At what biaxial strain in the (0001) plane does the mean nearest-neighbour distance of Mo4Se3S5 (P3m1) reach 2.4186 Å, to within 0.0020 Å? We answer this with calculations using PBE+D3(BJ) in VASP 6.6.1. We are restricted to the settings -2.4, -1.2, 0, +1.2 and +2.4 %, since runs are possible at these and at no others.

At 0 % the calculation gives 2.4328 Å. As the current value is too high and stretching a crystal usually moves its atoms apart, the search moves to −1.2 %. This gives 2.4249 Å. A straight line through the last two runs reaches the target at about −2.2 %. The nearest available setting is −2.4 %, which gives 2.4176 Å. We are within the tolerance, so the search is complete.